The aim was to find, among 12 crystals that contain tungsten, one whose Debye temperature is 266.8 K to within 10.0 K. I used PBEsol in VASP and calculated one candidate at a time. I already had the mean atomic mass for each candidate, as given below.

| candidate | structure | mean atomic mass (u) |
|---|---|---|
| RuWSi | half-Heusler | 104 |
| GaWBiO6 | P312 | 62 |
| Mg6WTeO12 | R-3 | 32 |
| TiCo6W | P-6m2 | 73 |
| TaNbRuW | F-43m | 140 |
| TiTaW2 | P4/mmm | 149 |
| Ta3W | Fm-3m | 182 |
| TaWGe | I4mm | 146 |
| VW | CsCl type | 117 |
| PtRuW2 | Pmm2 | 166 |
| Al5RhW2 | P4/mmm | 76 |
| TiV2W | Heusler | 83 |

I relied on a trend seen in earlier results for crystals that contain tungsten: where the mean atomic mass is higher, the Debye temperature mostly falls.

My first calculation was for TiV2W. The result is 333.5 K. The result lies above the target, so the next candidate was VW, with a higher mean atomic mass of 117 u. Its result is 313.5 K. Since the result is too high, the next candidate has a higher mean atomic mass. I chose TaWGe (146 u), which gives 306.5 K. Too high, so I looked for a higher mean atomic mass and took PtRuW2 (166 u). The result is 404.8 K. Here the result for PtRuW2 went against the rule of thumb, away from the target. Since the mean atomic mass does not settle it, the search continues. Since the result is too high, the next candidate has a higher mean atomic mass. I chose Ta3W (182 u), which gives 270.5 K. So this is the crystal that the search was meant to find, reached after five runs.